The question was at which biaxial strain in the (0001) plane the Poisson's ratio of GaBSbAs (R3m) would reach 0.2125, within 0.0020, and we answered it with PBEsol calculations in Quantum ESPRESSO. Only the settings 0, +0.8, +1.6 and +2.4 % are admissible for the calculations.

We opened with a run at +0.8 %. It returned 0.2063. That was too low, and from one run we could not tell which way to move, so we ran a second one at +2.4 %. It gave 0.1874. We drew a straight line through the last two points, which hit the target near +0.28 %. We ran at 0 %, the closest setting we had, and got 0.2160. No available setting gave a result within the tolerance of the target. The two neighbours 0 % and +0.8 % straddled 0.2125, and 0 % was the closer of them, with 0.2160. A straight line through both results crossed the target near +0.29 %.